The aim here is to find the pressure at which SrZrO3 (cubic perovskite) has a density of 5.428 g/cm³, within 0.010 g/cm³, using PET-OMat-S+D3(BJ) calculations in UPET. The permitted settings are fixed at 0, 2.5, 5 and 7.5 GPa, and no other values can be requested.

We start at 7.5 GPa, which gives 5.503 g/cm³. At this point the result is too high. It is known that pressure raises the density, so the search moves to 2.5 GPa, obtaining 5.351 g/cm³. Drawing a straight line through the two most recent points suggests about 5.0 GPa. The closest setting that can be used is 5 GPa, yielding 5.428 g/cm³. This meets the target of 5.428 g/cm³ within the tolerance, which concludes the search.